I search 8 crystals of three elements for a band gap of 3.19 eV, allowing 0.10 eV. One candidate at a time, I compute the band gap with revTPSS in VASP. Before these calculations, I relaxed the crystal structures with PBEsol.

Below is the mean atomic mass of every candidate, known before the search.

| candidate | structure | mean atomic mass (u) |
|---|---|---|
| KPd2O3 | R-3m | 50.0 |
| VSnO4 | Cmmm | 38.9 |
| SiGeO4 | C2/m | 27.5 |
| Cd2TeSe | P3m1 | 107.8 |
| Zr4C3N | R-3m | 51.9 |
| Zr3HfO8 | P-4m2 | 48.3 |
| Fe2CoPt2 | I4mm | 112.2 |
| Hf3Si4Ge7 | Cm | 82.6 |

Earlier results for crystals of three elements show that those with a higher mean atomic mass mostly have a smaller band gap. I use this to choose the next candidate.

The first candidate is Zr4C3N. Its band gap is 0.00 eV. Too low. I move to a lower mean atomic mass and choose SiGeO4 (27.5 u), which gives 3.17 eV. This is the crystal I was looking for, found after two runs.